# Search among films that contain tin by ionisation energy

Calculations with PBEsol in VASP are made, candidate by candidate, to find which of 9 films that contain tin reaches an ionisation energy of 4.5 eV within 0.1 eV. The mean nearest-neighbour distance of each candidate is known from earlier calculations and is listed below.

| candidate | crystal structure | film | mean nearest-neighbour distance (Å) |
|---|---|---|---|
| HgSnN2(11-20) | R3m | 3.6 Å | 1.99 |
| Sn2Pb3Se4S(11-20) | R3m | 8.5 Å | 2.76 |
| GeSnSb2Te5(010) | Cm | 12.2 Å | 2.83 |
| Ge2SnN4(010) | P2_1/m | 8.0 Å | 1.84 |
| HfSnS4(100) | P2_1 | 18.6 Å | 2.46 |
| Mg2SnO4(010) | Pbam | 4.9 Å | 1.92 |
| ZnSnP2(110) | I-42d | 6.0 Å | 2.38 |
| BaSrTiSnO6(100) | I-4 | 8.5 Å | 2.05 |
| CdSnP2(11-20) | R3m | 8.3 Å | 2.48 |

Among films that contain tin, a larger mean nearest-neighbour distance has mostly gone with a lower ionisation energy in earlier results. The choice of candidate is guided by this. The ionisation energy of ZnSnP2(110), taken first, comes out as 5.2 eV. With the result too high, Sn2Pb3Se4S(11-20) is calculated next, as its mean nearest-neighbour distance of 2.76 Å is larger. The value obtained is 4.5 eV. The target of 4.5 eV is met, so this is the crystal that was looked for.